**Screening of crystals that contain yttrium for a chosen band gap**

Among 13 crystals that contain yttrium, one with a band gap of 3.96 eV is sought. The tolerance is 0.20 eV. Calculations use LDA in GPAW and cover one candidate per run. Each crystal structure was first relaxed with PBEsol. The present values were calculated afterwards. Known mean atomic masses of the candidates:

| candidate | structure | mean atomic mass (u) |
|---|---|---|
| Y2SiGeO7 | Cm | 35.5 |
| Y2PCl3 | P4/mmm | 52.5 |
| LaYAl2O6 | Imm2 | 37.8 |
| YAlO3 | cubic perovskite | 32.8 |
| YGa4InN6 | Cm | 47.2 |
| Y2O3 | P-3m1 | 45.2 |
| YCu5 | P6/mmm | 67.8 |
| Y2CuO4 | I4/mmm | 43.6 |
| LiYF4 | I4_1/a | 28.6 |
| YSc5N6 | P2/m | 33.1 |
| Y2ScAlO6 | R-3 | 34.6 |
| YScInN3 | P3m1 | 48.5 |
| YSc3B2N6 | Cm | 27.5 |

Guide for the search: earlier results for crystals that contain yttrium. In these, the band gap is mostly smaller where the mean atomic mass is higher.

The first calculation is for YGa4InN6. The result is 1.34 eV. Too low. The next pick is Y2SiGeO7, whose mean atomic mass is lower, at 35.5 u. It gives 4.40 eV. The target should lie near a mean atomic mass of 37.2 u, by a straight line through the last two results. LaYAl2O6 has 37.8 u, the nearest value left. The calculation gives 4.08 eV. This is the crystal looked for. The search concludes.